We want to find the biaxial strain in the plane normal to [111] at which AlRu (CsCl type) has an energy above the undeformed crystal of 15 meV/atom, give or take 1 meV/atom. To do so, we run calculations with r2SCAN in the unnamed code. It helps to keep in mind that the calculations cover just +0.83, +1.67, +2.08 and +2.5 %, and nothing beyond these settings.

The first run, at +0.83 %, gives 2 meV/atom. The value so far is too low. Since the energy rises as the crystal is deformed further, the next setting to try is +1.67 %, on the side this points to. It gives 10 meV/atom. The last step went the right way but not far enough, so the next run is at +2.08 %, further on. It gives 15 meV/atom. This result is within the tolerance, which brings the search to an end.

Here are the same runs again, set out in a table in the sequence in which they were done.

```
strain (%)	energy above the undeformed crystal (meV/atom)
0.83	2
1.67	10
2.08	15
```